### Matching a target minimum direct gap in Ge2PBr (single layer) by varying the biaxial strain in its plane

The minimum direct gap of Ge2PBr (single layer) is to be brought to 1.248 eV, within 0.006 eV. The required biaxial strain in its plane is found by runs with PBE, done in VASP. The runs are limited to -2.4, -1.2, 0, +1.2 and +2.4 %.

A first run at -2.4 % gives 1.347 eV. Too high a value was returned by the first run. That run had been made at an extreme setting. For this reason the remaining candidates all lie on one side, and -1.2 % is taken next. The result is 1.310 eV.

The target is placed at about +0.8 % by a straight line through the last two runs. The run at +1.2 %, the nearest setting, gives 1.249 eV. The result is close enough to 1.248 eV, and the search is complete.